# Tuning the lattice parameter a of Sb4Te3S3 (Immm) by pressure

Task: find the pressure at which the lattice parameter a of Sb4Te3S3 (Immm) reaches 3.722 Å, within 0.020 Å. Calculations with PBEsol in CP2K 2026.2 answer this. At 0, 2, 4 and 8 GPa a run is possible, and at no other setting.

Run one: 0 GPa, giving 3.963 Å. Current value: too high. It is known that pressure usually shortens the lattice parameters. Accordingly, 4 GPa comes next and gives 3.728 Å. Close enough to 3.722 Å. The search stops after two runs.